For ZrSiC2 (R3m), the question was at which strain along [0001] under uniaxial stress its volume per atom would equal 13.292 Å³, within 0.008 Å³. It was answered with PBEsol calculations run in the unnamed code. Runs were possible only at 0, +0.75, +1.5 and +2.25 %.

The first run, at 0 %, gave 13.142 Å³.

The value so far was too low. Since stretching a crystal usually gives it more volume, the next run used +1.5 %, which gave 13.242 Å³.

A straight line through the last two runs reached the target at about +2.25 %. The nearest available setting was +2.25 %, which gave 13.294 Å³.

This met the target within the tolerance. In all, three runs were made.